### Biaxial strain in the (001) plane as a control parameter for the mean nearest-neighbour distance of AlGaInN3 (Imm2)

For AlGaInN3 (Imm2), the biaxial strain in the (001) plane is sought at which the mean nearest-neighbour distance comes to 1.9707 Å, with a tolerance of 0.0010 Å. Each run is a PBEsol calculation in VASP 6.6.1. Calculations are available only at 0, +1.2, +2.4 and +3.6 %.

The search starts at 0 %, where the result is 1.9640 Å. So far the value is too low. It is known that stretching a crystal usually moves its atoms apart. The next run accordingly used +2.4 % and obtained 1.9781 Å. A straight line through the previous two results crosses the target at about +1.1 %. Taking the nearest available setting, +1.2 %, yields 1.9711 Å. This lies within the tolerance, and the search ends after three runs.